The target is a formation energy of -0.319 eV/atom, within 0.060 eV/atom. There are 8 crystals of space group I-4m2 to choose from. Candidates are calculated one by one, using PBEsol in the unnamed plane-wave code. The mean nearest-neighbour distance of every candidate is known from earlier calculations. Here they are.

| candidate | mean nearest-neighbour distance (Å) |
|---|---|
| Zr4CN2 | 2.25 |
| Y5Sc3In4N12 | 2.29 |
| AlGa2Bi2N5 | 2.04 |
| Hf2TiTaN4 | 2.19 |
| Ti4CN2 | 2.06 |
| Hf4CN2 | 2.22 |
| AlCuAg2 | 2.70 |
| LaTa2CuO7 | 2.01 |

Earlier results for crystals of space group I-4m2 show a trend. Those with a larger mean nearest-neighbour distance mostly have a higher formation energy. This guides the choice.

1. Start with Ti4CN2. The calculation gives -1.439 eV/atom.
2. The value falls short. So the search moves to a larger mean nearest-neighbour distance. Next is Zr4CN2, with 2.25 Å. It yields -1.393 eV/atom.
3. The value is too low. The next crystal, AlCuAg2, has a larger mean nearest-neighbour distance: 2.70 Å. It gives -0.076 eV/atom.
4. Too high. The next candidate needs a smaller mean nearest-neighbour distance. That is Y5Sc3In4N12, at 2.29 Å. Its result is -1.171 eV/atom.

In all, four runs were made. None of them gave the wanted crystal. By the rule that guided the search, its mean nearest-neighbour distance should be between 2.29 Å and 2.70 Å. No untried candidate has a mean nearest-neighbour distance in that range. The closest value, -0.076 eV/atom, was found for AlCuAg2.